Setting the volume per atom of Fe14CoNi (Cmmm) through the biaxial strain in the (001) plane

The task is to find the biaxial strain in the (001) plane at which Fe14CoNi (Cmmm) has a volume per atom of 11.80 Å³, within 0.02 Å³, using MACE-MPA-0 in MACE. Calculations are available only at the following settings: -1.5, -1, -0.5 and 0 %.

A first run is made at 0 %. It gives 11.83 Å³. The result is too high, and because stretching a crystal usually gives it more volume, the next setting is -1 %. It yields 11.67 Å³. The runs at -1 % and 0 % lie on either side of the target. At -0.5 %, in between, the value is 11.75 Å³. Neither -0.5 % nor 0 % gives a result within the tolerance, although the target of 11.80 Å³ lies between their results and no setting exists between them. The closer of the two is 0 %, with 11.83 Å³. Linear interpolation puts the target near -0.19 %.